The question addressed here is the biaxial strain in the (111) plane needed for the in-plane stress of Ru (fcc) to reach 7.605 GPa within 0.800 GPa. It is answered by MACE-MPA-0 calculations run in MACE 0.3.16. Calculations are available only at -1, -0.5, +0.5 and +1 %.

The initial run is made at -0.5 % and gives -3.965 GPa. So far the value is too low. It is known that more stretching needs more tensile stress. The next run accordingly used +1 % and obtained 7.234 GPa. With this result inside the tolerance, the search is complete.